## Selecting from crystals that contain niobium on the basis of formation energy

From a pool of 12 crystals that contain niobium, one candidate at a time is calculated with r2SCAN+D3(BJ) in the unnamed code, with the goal of finding a formation energy of −1.053 eV/atom to within 0.100 eV/atom. The candidates are listed below together with their mean nearest-neighbour distance, as obtained in earlier calculations.

\begin{tabular}{lrr}
\hline
candidate & structure & mean nearest-neighbour distance (Å) \\
\hline
NbSnS4 & P-6m2 & 2.536 \\
Ba3SrNb2O9 & P-3m1 & 2.171 \\
Nb2W2Se7S & P3m1 & 2.542 \\
LiNbNCl & P-6m2 & 2.247 \\
NbSbS4 & I-4 & 2.336 \\
NbWS4 & P-6m2 & 2.436 \\
NbWTe2S2 & P-6m2 & 2.602 \\
ScNbS4 & I-4 & 2.306 \\
NbSO & Pm & 2.178 \\
Na2Li2Ta3NbO12 & R3 & 1.968 \\
Ba2SrCaNb2O9 & P-3m1 & 2.151 \\
NbW3Te4S4 & Pm & 2.536 \\
\hline
\end{tabular}

The choice of candidates is guided by the observation, from earlier results for crystals that contain niobium, that a larger mean nearest-neighbour distance tends to coincide with a higher formation energy.

NbSO is calculated first and gives −1.839 eV/atom.

The result is below the target, so NbSbS4, with a larger mean nearest-neighbour distance of 2.336 Å, is calculated next and gives −0.549 eV/atom.

A straight line through the last two results places the target at a mean nearest-neighbour distance of about 2.274 Å. Of the remaining candidates, LiNbNCl (2.247 Å) comes closest and gives −1.076 eV/atom.

As this matches the target within the tolerance, the crystal sought has been found and the search terminates.